## Search among crystals that contain cobalt for a target mean nearest-neighbour distance

Question: which of 11 crystals that contain cobalt has a mean nearest-neighbour distance of 2.419 Å, within 0.010 Å? The mean nearest-neighbour distance is calculated with PBE in GPAW, one candidate at a time. The table lists the mean atomic mass of all candidates, known beforehand.

| candidate | structure | mean atomic mass (u) |
|---|---|---|
| CoCu5Sn6 | R-3 | 91 |
| FeCo5 | P-3m1 | 58 |
| CoIrSi2 | P2_1 | 77 |
| SrCo2As2 | I4/mmm | 71 |
| TiAlCoPt | Pmmm | 82 |
| ZrCoSb | half-Heusler | 91 |
| CoRu | WC type | 80 |
| MnCoPd2 | Pmmm | 82 |
| TiVCo2Si2 | P2_1/m | 45 |
| CoNiRu2Si8 | C2/m | 45 |
| CoNiRu | I4mm | 73 |

Among crystals that contain cobalt, those with a higher mean atomic mass mostly have a larger mean nearest-neighbour distance. The search uses this.

First candidate: CoIrSi2, with 2.380 Å.

This is too low. The next candidate is TiAlCoPt, whose mean atomic mass is higher, at 82 u. It gives 2.627 Å.

A linear estimate from the last two results gives a mean atomic mass of about 78 u. The nearest candidate left is CoRu (80 u). Result: 2.551 Å.

The search ended without a match after three runs. The results so far and the search rule place the wanted mean atomic mass between 77 u and 80 u. None of the untried candidates falls in that range. The closest result was that of CoIrSi2, with 2.380 Å.